Target: a volume per atom of 12.91 Å³ for ScInO3 (R32), within 0.02 Å³, reached by adjusting the biaxial strain in the (0001) plane. Each run is a SevenNet-0 calculation in SevenNet 0.13.0. Runs can be performed at the following settings only: 0, +1, +2 and +3 %.

The search begins at 0 %, which gives 12.67 Å³. So far the result is too low. It is known that stretching a crystal usually gives it more volume. The next setting was therefore +2 %, which gave 12.91 Å³. This result lies within the tolerance, so no further runs are needed. Total: two runs.